An elastic constant C33 of 120.13 GPa, within 10.00 GPa, is wanted from one of 13 crystals of three elements. Calculations with SevenNet-l3i5 in SevenNet 0.13.0 test the candidates one after another.

Earlier calculations give the volume per atom of each candidate:

```
candidate	structure	volume per atom (Å³)
CdPbO3	R32	14.63
ZrCrN2	P-3m1	10.69
AlB2As3	P3m1	16.40
BaAl4Si3	P4/mmm	21.63
Ti3AlO6	R3	10.12
GaAlP2	P-4m2	20.82
Mn2CoO3	P-3m1	10.91
InCu2N	R-3m	13.67
CoNi6Pd	R-3m	11.50
NiWGe	I4mm	14.68
Zr5CN4	I4/mmm	12.48
LiTaO3	R-3c	10.99
CoIrSi4	R-3m	14.08
```

In crystals of three elements, a larger volume per atom tends to come with a lower elastic constant C33. Earlier results show this, and it steers the next pick. The first calculation, for Mn2CoO3, gives an elastic constant C33 of 236.73 GPa. We need to come down, so we choose CdPbO3, whose volume per atom is larger, at 14.63 Å³. This gives 141.14 GPa. The last two results, joined by a straight line, point to a volume per atom of about 15.45 Å³. Nearest among the remaining crystals is NiWGe, with 14.68 Å³. Its result is 280.15 GPa. The result for NiWGe moved away from the target, against the rule of thumb. So volume per atom is not all that counts. The search goes on. We need to come down, so we choose GaAlP2, whose volume per atom is larger, at 20.82 Å³. This gives 114.89 GPa. The target was 120.13 GPa, and this crystal meets it. We stop after four runs.